We look for the biaxial strain in the (10-10) plane at which K5AuAs2 (P6_3/mmc) has a minimum direct gap of 0.39 eV (to within 0.01 eV), using PBEsol in GPAW 26.7.0. Runs can be performed at -0.8, 0, +0.8 and +1.6 %, but not at any intermediate setting.

At 0 %, the first result is 0.44 eV. That is above the target. A second run, at -0.8 %, gives 0.48 eV and shows the direction.

By a linear estimate the target lies near +1.00 %. The nearest setting we can use is +0.8 %, which gives 0.39 eV. That result meets the target of 0.39 eV within the tolerance, and we stop after three runs.